This search looks for the strain along [010] under uniaxial stress that gives TiTaAl4 (Imma) a volume per atom of 15.97 Å³ ± 0.01 Å³. The runs are made with MACE-MPA-0 in MACE. Runs are possible only at -1.5, 0, +1.5 and +3 %.

The search begins at 0 %, which gives 15.89 Å³.

So far the value is too low. It is known that stretching a crystal usually gives it more volume. This points to +3 % as the next setting. The result is 16.05 Å³.

A straight line through the last two runs reaches the target near +1.5 %. The nearest available setting is +1.5 %, which gives 15.97 Å³.

This is within the tolerance. The search ends.